Selection from crystals that contain cobalt by longitudinal speed of sound

Calculations with PET-OMat-S in UPET 0.3.1 were used to find, among 8 crystals that contain cobalt, one whose longitudinal speed of sound is 4.950 km/s, within 0.070 km/s. One candidate was calculated at a time. The table below gives the mean nearest-neighbour distance for each candidate, as obtained in earlier calculations.

| candidate | structure | mean nearest-neighbour distance (Å) |
|---|---|---|
| VMn3Fe4Co4Si4 | P-43m | 2.4218 |
| Al2CoNi | P2_1 | 2.4024 |
| FeCoNiCu | Pmn2_1 | 2.4876 |
| Fe2Co5Ni | P4/mmm | 2.4786 |
| CoRuSi2 | P4/mmm | 2.4580 |
| Co3Ni3Pd4 | Cm | 2.5137 |
| ThCoPb | P-62m | 2.8991 |
| MnFe4CoPt2 | P-6m2 | 2.5337 |

Among crystals that contain cobalt, earlier results indicate that the longitudinal speed of sound is mostly lower where the mean nearest-neighbour distance is larger. This served as a guide in the search. The first candidate taken was Al2CoNi, and its longitudinal speed of sound came out as 6.513 km/s. To bring the result down, MnFe4CoPt2 was taken next, as its mean nearest-neighbour distance of 2.5337 Å is larger. It gave 4.958 km/s. The target of 4.950 km/s is met within the tolerance, so this crystal is the one that was sought.